The question is at which biaxial strain in the (001) plane the in-plane stress of Y2Sc2InN5 (I4mm) reaches 4.6 GPa, within 0.6 GPa. Calculations with PBEsol in VASP 6.6.1 answer it. No settings other than -2, -1, +1 and +2 % were accessible to the calculations.

At −1 %, the first run yields −3.4 GPa. The result is too low, and because more stretching needs more tensile stress, the search moves to +1 %, where the value is 3.3 GPa.

Since the last step fell short in the right direction, the next run goes on to +2 % and gives 6.3 GPa. The target of 4.6 GPa lies between the results for the neighbouring settings +1 % and +2 %, yet neither comes within the tolerance. The closer is +1 %, with 3.3 GPa, and a straight line between the two results reaches the target at about +1.4 %.

All runs are collected in the table below, in chronological order.

| strain (%) | in-plane stress (GPa) |
|---|---|
| −1 | −3.4 |
| 1 | 3.3 |
| 2 | 6.3 |